# Tuning the transverse strain of ZrSiC2 (P6_3mc) by strain along [0001] under uniaxial stress

Calculations with PBEsol, run in VASP, were set up to find the strain along [0001] under uniaxial stress at which the transverse strain of ZrSiC2 (P6_3mc) reached 0.132 %, give or take 0.030 %. Only a fixed set of settings was available for the simulations: -1, -0.5, +0.5 and +1 %.

A first calculation at +1 % yielded −0.244 %. The value so far was too low. Since a crystal that is stretched in one direction usually shrinks across it, the next run used +0.5 %, which gave −0.124 %. The last two runs, joined by a straight line, pointed to roughly −0.57 %. At −0.5 %, the closest setting on offer, the result was 0.128 %. That was close enough to 0.132 %, and the search ended after three runs.